For KNbO3 (R3m), we want a volume per atom of 12.750 Å³ (within 0.010 Å³) and ask which strain along [11-20] under uniaxial stress gives it. Calculations with PBEsol in VASP 6.6.1 were used to find out. Our choice was restricted to the settings we could actually run, which were -2, -1, 0, +1 and +2 %.

At +1 %, the result is 12.879 Å³. Our current value is too high. From physics we expect that stretching a crystal usually gives it more volume. Following that, we chose 0 %, and it gave 12.831 Å³. The linear estimate from the last two runs is about -1.7 %. We used -2 %, the nearest available setting, which gives 12.755 Å³. This is close enough to 12.750 Å³, and we are done after three runs.

The table below lists all the runs described above, in the order in which they were made.

| strain (%) | volume per atom (Å³) |
|---|---|
| 1 | 12.879 |
| 0 | 12.831 |
| -2 | 12.755 |